We want the strain along [001] under uniaxial stress at which Ga4SnSe7 (Pc) has a uniaxial stress of −0.540 GPa, with a tolerance of 0.050 GPa. Each run is an r2SCAN calculation in VASP 6.6.1. The available settings are -1, -0.5, +0.5 and +1 %. Values between them cannot be run.

Run 1 is at −0.5 % and gives −0.303 GPa. At this point the result is too high. It is known that more stretching needs more tensile stress. Applying this, the next setting is −1 %, and the run gives −0.548 GPa.

No further runs are needed, because this value is within the tolerance. In total, the search took two runs. An interpolation between the runs places exactly −0.540 GPa at about −0.984 %.